# Selection by volume per atom within crystals of space group P-3m1

Among 12 crystals of space group P-3m1, a crystal is sought whose volume per atom lies within 0.6 Å³ of 13.7 Å³. The volume per atom is obtained candidate by candidate from PBE+D3(BJ) calculations in GPAW. Each candidate's mean atomic mass, known beforehand, is given in the following table.

```
candidate	mean atomic mass (u)
HfTeSe	128.4
HfSnSe4	102.2
Al2SnPbO6	47.6
AlBN2	16.5
Mo2Se3S	76.8
WAsBr	112.9
ZrSnTe4	120.1
HfTi3S8	48.2
Ti3TaTe8	112.1
GaInSeS	73.9
ZrHfO4	55.6
NbMoS4	52.8
```

Earlier results for crystals of space group P-3m1 show that those with a higher mean atomic mass mostly have a larger volume per atom, and this guides the choice of candidates. The first candidate is AlBN2, whose volume per atom comes out as 12.2 Å³. The result lies below the target. Accordingly, Al2SnPbO6 was selected, whose mean atomic mass of 47.6 u is higher. Its calculation yielded 12.2 Å³. The last result is too low, so a crystal with a higher mean atomic mass was taken next: ZrHfO4, with a mean atomic mass of 55.6 u. It gave 14.1 Å³. The result matches the target of 13.7 Å³, so this is the crystal that was looked for.